This section looks for the share of Te replaced by Se at which MgGa2Te4 (I-4) has a density of 4.833 g/cm³. A deviation of 0.030 g/cm³ is allowed. The calculations use PBEsol in the unnamed code. The set of possible settings is 0, 25, 50, 75 and 100 %, and no others can be run.

The search begins at 100 %. Here the result is 4.561 g/cm³.

The first result, taken at the outermost setting, was under the target. The search can only move one way from there, so 50 % followed, giving 4.852 g/cm³. This meets the target of 4.833 g/cm³. The answer is 50 %, with 4.852 g/cm³. It took two runs in total.